The task is to locate the strain along [110] under uniaxial stress at which CdTe (rock salt) reaches a volume per atom of 28.701 Å³, with a tolerance of 0.010 Å³. Calculations were done with PET-OMat-S in UPET 0.3.1. Only the following settings can be checked: -2.25, -1.5, -0.75 and 0 %.

First, at 0 %: 28.868 Å³. So far the value is too high, and stretching a crystal usually gives it more volume. On that basis -1.5 % is next. Outcome: 28.700 Å³. The result meets the target (28.701 Å³) within tolerance. Search complete. An exact value of 28.701 Å³ would correspond to roughly -1.491 %, interpolated between runs.